The question is which of 9 crystals of space group Cm has a band gap of 1.266 eV, to within 0.040 eV. Candidates are calculated one after the other with revPBE in GPAW. The atomic positions and cell shapes had been optimised with LDA in advance. For each candidate the mean atomic mass is known in advance, as listed below.

| candidate | mean atomic mass (u) |
|---|---|
| ZnCd2SeS2 | 72.2 |
| Y3Ga2In3N8 | 53.9 |
| GaInN2 | 53.1 |
| Ga5SbTe5Se4 | 95.0 |
| Sc5SbTe5Se4 | 86.7 |
| Y3AlGaIn3N8 | 51.2 |
| Ge2TeS | 76.2 |
| Bi5SbTe5Se4 | 141.4 |
| Y3Al2In3N8 | 48.6 |

In crystals of space group Cm, the band gap and the mean atomic mass have mostly varied in opposite directions in earlier results. The search relies on this tendency when choosing candidates.

The first candidate is GaInN2. Its band gap comes out as 0.702 eV. This result is too low. A crystal with a lower mean atomic mass is taken next. This is Y3Al2In3N8, with a mean atomic mass of 48.6 u, and it gives 1.555 eV. The result is above the target. Moving to a higher mean atomic mass leads to Y3AlGaIn3N8, whose mean atomic mass is 51.2 u. The calculation gives 1.240 eV. This crystal is therefore the one sought, and the search ends.